The ionisation energy of films with (010) faces and a search for a chosen value

The question here was which of the 9 films with (010) faces reaches an ionisation energy of 6.0 eV to within 0.1 eV. I used PBE+D3(BJ) in SIESTA and calculated the candidates one after the other. The atomic positions and cell shapes come from a relaxation that I had done before with PBE. For each candidate, the band gap is known from earlier calculations, as shown in the following table.

| candidate | crystal structure | film | band gap (eV) |
|---|---|---|---|
| Al2GaAsP2(010) | Imm2 | 17.8 Å | 1.011 |
| GaInS3(010) | Cm | 7.7 Å | 1.987 |
| Ga5Sb2As3(010) | Cm | 4.2 Å | 1.349 |
| CuAgS(010) | Cmcm | 10.3 Å | 0.561 |
| Ga2InN3(010) | Cm | 10.0 Å | 0.884 |
| Ga3AlAs4(010) | Cm | 10.2 Å | 0.905 |
| ZnSiN2(010) | Pna2_1 | 12.6 Å | 2.597 |
| GaIn2Sb2As(010) | Cm | 9.0 Å | 0.893 |
| Al4SbAsP2(010) | Cm | 4.1 Å | 2.009 |

Among films with (010) faces, a larger band gap mostly goes with a higher ionisation energy, according to earlier results. This helped me decide which candidate to try.

The search started with Ga2InN3(010), whose ionisation energy turned out to be 5.2 eV. This was too low, so I chose a crystal with a larger band gap next: Al4SbAsP2(010), whose band gap is 2.009 eV. It gave 5.5 eV. The value was too low. I therefore picked ZnSiN2(010), with a larger band gap of 2.597 eV, and got 6.0 eV. I took this crystal as the answer, having made three runs.